To pin down the strain along [001] under uniaxial stress at which MgZn3O4 (Amm2) had a volume per atom of 12.379 Å³, within 0.006 Å³, a series of rigid-ion Morse runs was made in LAMMPS. Only a fixed set of settings was available for the simulations: 0, +0.75, +1.5 and +2.25 %.

At 0 %, the starting point, the result was 12.258 Å³. The value so far was too low. Since stretching a crystal usually gives it more volume, the next run used +0.75 %, which gave 12.300 Å³. A straight line through the last two runs reached the target at about +2.16 %. The nearest available setting was +2.25 %, which gave 12.380 Å³. That was close enough to 12.379 Å³, and the search ended after three runs.